This search aims to find the pressure at which Cs2Ge2Br3Cl3 (Cm) attains a density of 4.064 g/cm³, to within 0.020 g/cm³, using PBEsol calculations in Quantum ESPRESSO 7.5. Only the settings 0, 0.5, 1 and 2 GPa were available for the calculations, and any answer must be drawn from them.

At 0 GPa, the initial run gives 3.939 g/cm³.

The value so far was too low. Because pressure raises the density, the next run used 0.5 GPa, which gave 4.055 g/cm³.

That is close enough to the target of 4.064 g/cm³, and the search is complete after two runs.